### Search for the pressure that gives BN (R3m) a target lattice parameter c

The question is at which pressure the lattice parameter c of BN (R3m) reaches 8.8443 Å, within 0.0300 Å. Calculations with LDA in SIESTA 5.4.2 answer it. No runs can be made at settings other than 0, 1.5, 3 and 4.5 GPa.

Run 1: 0 GPa. Result: 9.2988 Å.

The current value is too high. It is known that pressure usually shortens the lattice parameters. The next setting is chosen on that basis. The run uses 3 GPa. It gives 8.8544 Å.

This matches the target of 8.8443 Å closely enough. The search ends.